The search covers 11 crystals that contain cadmium. For each candidate, VASP calculates the volume per atom with RPBE. The target is 14.3 Å³, with a tolerance of 0.7 Å³. The search uses the known mean atomic mass of each candidate, given below.

```json
[
  {"candidate": "CdS", "structure": "rock salt", "mean atomic mass (u)": 72.2},
  {"candidate": "CdSnAs2", "structure": "I-42d", "mean atomic mass (u)": 95.2},
  {"candidate": "CdO", "structure": "wurtzite", "mean atomic mass (u)": 64.2},
  {"candidate": "CdSe", "structure": "zinc blende", "mean atomic mass (u)": 95.7},
  {"candidate": "CdTe", "structure": "zinc blende", "mean atomic mass (u)": 120.0},
  {"candidate": "CdO", "structure": "rock salt", "mean atomic mass (u)": 64.2},
  {"candidate": "CdF2", "structure": "fluorite", "mean atomic mass (u)": 50.1},
  {"candidate": "CdSe", "structure": "wurtzite", "mean atomic mass (u)": 95.7},
  {"candidate": "CdS", "structure": "zinc blende", "mean atomic mass (u)": 72.2},
  {"candidate": "CdS", "structure": "wurtzite", "mean atomic mass (u)": 72.2},
  {"candidate": "CdSe", "structure": "rock salt", "mean atomic mass (u)": 95.7}
]
```

Among crystals that contain cadmium, a higher mean atomic mass mostly goes with a larger volume per atom. The search uses this to choose the next candidate. The search starts with CdSnAs2. The result is 30.5 Å³. The target is lower than this result. The next choice is CdF2, whose mean atomic mass is lower, at 50.1 u. It gives 14.5 Å³. The sought crystal has been found. No further candidates are checked.